Among 15 crystals of space group P-3m1, a crystal with a mean nearest-neighbour distance of 2.54 Å, within 0.04 Å, is sought. Calculations with PBEsol in VASP 6.6.1 are carried out for one candidate after another.

The candidates are listed below together with their known mean atomic mass.

```
candidate  mean atomic mass (u)
MnCo2                        58
Ca3CdHg2                    106
Al2HgC2                      56
Ca2SiO4                      25
InAu3Sn4                    148
CaZn2Sb2                     83
HfCu2P2                      74
YScIn2O6                     46
Hf3C2N                       96
CoCuSn2                      90
Mg4ZnCdO6                    31
PdPtSe2                     115
Al3Fe2Ni                     42
CaPb2Bi2                    174
Cs2NaCl3                     66
```

Among crystals of space group P-3m1, a higher mean atomic mass has mostly been found together with a larger mean nearest-neighbour distance in earlier results, and the selection was guided accordingly.

MnCo2 is calculated first. A mean nearest-neighbour distance of 2.40 Å is obtained. A crystal with a higher mean atomic mass is required, as the last value is too low. HfCu2P2, whose mean atomic mass is 74 u, yields 2.35 Å. With HfCu2P2, the search moves away from the target, contrary to the rule of thumb. The mean atomic mass is therefore not decisive on its own. The search is continued. Since the value is too low, a candidate with a higher mean atomic mass is chosen. CoCuSn2 (90 u) gives 2.55 Å. The target of 2.54 Å is matched within the tolerance by this crystal, and the search was closed after three runs.